The aim is to find the biaxial strain in the (0001) plane at which MgSiN2 (R3m) has a minimum direct gap of 1.678 eV, within 0.020 eV. The minimum direct gap is calculated with LDA in Quantum ESPRESSO 7.5. The available settings are limited to -1.5, 0, +1.5 and +3 %.

A first calculation at 0 % gives 1.829 eV. This exceeds the target. A second run at +3 % is needed to find the direction, and it gives 1.496 eV. From a linear estimate through the last two points, the target lies at about +1.4 %. The run at the nearest available setting, +1.5 %, gives 1.668 eV. The target value 1.678 eV is reached within the tolerance, which ends the search.

The following table collects every run described above, ordered as they were carried out.

```
strain (%)  minimum direct gap (eV)
0                             1.829
3                             1.496
1.5                           1.668
```